**The strain along [0001] under uniaxial stress at which Cd3Se2S (P3m1) reaches a given mean nearest-neighbour distance**

At what strain along [0001] under uniaxial stress does the mean nearest-neighbour distance of Cd3Se2S (P3m1) come to 2.6099 Å, within 0.0007 Å? This is answered by calculations with r2SCAN, carried out in VASP 6.6.1. The data set contains runs for 0, +1.2, +2.4 and +3.6 %, and for no other settings.

A first run is made at 0 %. It gives 2.6014 Å.

The current value is too low, and stretching a crystal usually moves its atoms apart. The search therefore moves to +1.2 %, which gives 2.6056 Å.

From a straight line through the last two points, the target lies at about +2.4 %. The run at +2.4 %, which is closest to that, gives 2.6103 Å.

That lies close enough to the target of 2.6099 Å, so no further runs are needed.